The density of states near the Fermi level of 13 crystals that contain tantalum is to be calculated with PBE in CP2K, one candidate at a time, until one meets 0.51 states/eV per atom within 0.04 states/eV per atom.

The table below gives the volume per atom of each candidate, taken from earlier calculations.

```
candidate	structure	volume per atom (Å³)
Ta2WCN2	P3m1	10.72
HfTaC2	P-3m1	12.41
Hf2TaNiSi4	Pm	15.57
Ta2Se5	Cmmm	28.71
Ta2N	P-31m	13.32
Ta3Al5	Pmmm	16.32
Ta2Nb	P-3m1	18.23
TaGaP	P-62m	15.94
TaNbCN	P4/mmm	10.91
TaAl	C2/m	16.99
TaNb	Cmmm	18.28
Hf2Ta2NbC5	R-3m	11.57
TaNb3Sb2As2	Cm	19.72
```

Among crystals that contain tantalum, a larger volume per atom has mostly gone with a higher density of states near the Fermi level in earlier results, which helped direct the search.

We begin with Ta2N, which gives 0.36 states/eV per atom. The result is below the target, so Hf2TaNiSi4, with a larger volume per atom of 15.57 Å³, is calculated next and gives 0.45 states/eV per atom. From the last two results, a linear estimate suggests a volume per atom of about 17.07 Å³. Among the remaining crystals, TaAl (16.99 Å³) lies nearest and gives 0.56 states/eV per atom. Following a linear estimate of about 16.34 Å³ for the volume per atom, we choose Ta3Al5, the closest remaining candidate at 16.32 Å³, and obtain 0.50 states/eV per atom. Since this result lies within the tolerance, the crystal is the one sought, and no further candidates were needed.